## Selection of crystals of space group P1 by effective electron mass

The aim was to find which of 12 crystals of space group P1 had an effective electron mass of 0.927 mₑ, within 0.020 mₑ. The effective electron mass was calculated for one candidate at a time with r2SCAN in the unnamed code. For each candidate, the band gap from earlier calculations is given here.

| candidate | band gap (eV) |
|---|---|
| B3PC6N2 | 2.02 |
| AlGaIn4As4P2 | 0.84 |
| MgZnSn6O8 | 1.44 |
| Ge3Se5O | 1.34 |
| Si2GeSnO8 | 3.92 |
| TiSiGeSnO8 | 3.98 |
| ZnCdSn2As2P2 | 0.53 |
| Al2In4SbAs3P2 | 0.77 |
| Zn4Cd8Te4Se5S3 | 1.15 |
| AlGa4Sb3AsP | 0.83 |
| Mg2ZnCd2HgTe6 | 1.37 |
| Zn2HgSe3 | 0.65 |

In earlier results for crystals of space group P1, those with a larger band gap mostly also had a larger effective electron mass, and this trend guided the search.

The first calculation, for Zn2HgSe3, gave an effective electron mass of 0.160 mₑ. This was too low, so a crystal with a larger band gap came next: Si2GeSnO8, with a band gap of 3.92 eV. It gave 0.611 mₑ. The result was below the target, and the next candidate was chosen with a larger band gap. This was TiSiGeSnO8 (3.98 eV), which gave 0.919 mₑ. The value was within the tolerance, so this crystal was taken as the result of the search.